## Finding the pressure that gives LaYGa2O6 (R32) a chosen lattice parameter c

For LaYGa2O6 (R32), the lattice parameter c depends on pressure. Which value gives 13.018 Å, within 0.020 Å? MACE-MPA-0 calculations in MACE decide. Only a limited set of settings is available. It consists of 0, 5, 10 and 15 GPa.

Run one is at 0 GPa. It yields 13.288 Å. We know that pressure usually shortens the lattice parameters. The current value is too high. This points to 10 GPa as the next setting. The result is 13.014 Å.

This is within the tolerance. The search ends. Exactly 13.018 Å lies at about 9.85 GPa, interpolated between runs.